Among 12 crystals that contain indium, the search looks for one with a minimum direct gap of 1.080 eV (within 0.050 eV). Each candidate is calculated separately with r2SCAN+D3(BJ) in VASP 6.6.1. The table below lists the mean nearest-neighbour distance of each candidate, taken from earlier calculations.

| candidate | structure | mean nearest-neighbour distance (Å) |
|---|---|---|
| In6Te2Se3S | Cm | 2.6518 |
| GaIn3S4 | Pm | 2.4418 |
| InB4As2N3 | Cm | 1.6142 |
| Ga3In5Se5S3 | Pm | 2.4901 |
| InSbS | C2/m | 2.6257 |
| In2BiSbTe6 | Pm | 2.9687 |
| GaIn3Se3S | Cm | 2.5365 |
| GaInSeS | P-6m2 | 2.4793 |
| ScInTe3 | P3m1 | 2.8060 |
| InB3As2N2 | Imm2 | 1.7754 |
| Mg2In2Te2S3 | P-3m1 | 2.5621 |
| GaInSeS2 | Cmc2_1 | 2.3527 |

Within crystals that contain indium, previous results show an opposite trend between the two properties: as the mean nearest-neighbour distance increases, the minimum direct gap mostly decreases. The next candidate is chosen with this in mind.

The search starts with In6Te2Se3S, whose minimum direct gap turns out to be 0.835 eV.

That is below the target. The next candidate therefore has a smaller mean nearest-neighbour distance: GaIn3S4, at 2.4418 Å, which gives 1.315 eV.

Drawing a straight line through the last two points gives a mean nearest-neighbour distance of roughly 2.5446 Å for the target, and the nearest remaining candidate, GaIn3Se3S (2.5365 Å), yields 0.950 eV.

By a linear estimate from the last two results, the target corresponds to a mean nearest-neighbour distance near 2.5028 Å. The closest remaining candidate is Ga3In5Se5S3 (2.4901 Å), which yields 1.091 eV.

It matches the target of 1.080 eV, so the search ends here.